Which of 16 crystals of space group Cm has a band gap of 1.45 eV, within 0.06 eV? We calculate the band gap one candidate at a time with WC in SIESTA 5.4.2. These calculations start from structures that had already been relaxed with PBE.

Here are the candidates with their known mean atomic masses:

```
candidate,mean atomic mass (u)
Al3GaO6,24.7
Mg2ZnCdO4,36.3
TaNbP4,66.3
Al2Ga2InP5,46.3
Sc2In3BN6,44.1
Zn2InAgSe4,83.7
GaIn3N4,58.8
Al2Ga2InAs5,68.3
TaNbAsP,94.9
Al2Ga2InAsP4,50.7
Si3Ge5SnPb,77.3
Sc2Ge2Te5,97.0
Al2Ga2AsP3,45.2
Al2Ga2InAs4P,63.9
Ti2Nb3VN6,42.5
Al6AsP5,32.6
```

Among crystals of space group Cm, a higher mean atomic mass has mostly gone with a smaller band gap in earlier results, and this guides which candidate we try.

1. The calculation for Zn2InAgSe4, our first candidate, gives a band gap of 0.00 eV.
2. That's too low, so next is a crystal with a lower mean atomic mass: Al2Ga2InAsP4, at 50.7 u. It gives 1.46 eV.

That matches the target within the tolerance. This crystal is the one we were looking for.